We want the pressure at which TaVSe5 (I4mm) has a density of states near the Fermi level of 0.640 states/eV per atom, to within 0.005 states/eV per atom. To find it we run PBEsol in VASP at several settings. Calculations can be done at 0, 2, 4 and 8 GPa, and at no other setting.

We start at 0 GPa and get 0.670 states/eV per atom.

The first run sat at one end of the available range and came out too high, so only settings on one side remain. The next run uses 4 GPa and gives 0.617 states/eV per atom.

A straight line through the last two runs reaches the target at about 2.3 GPa. The nearest setting we can use is 2 GPa, and it gives 0.638 states/eV per atom.

This is within the tolerance, and the search is complete after three runs.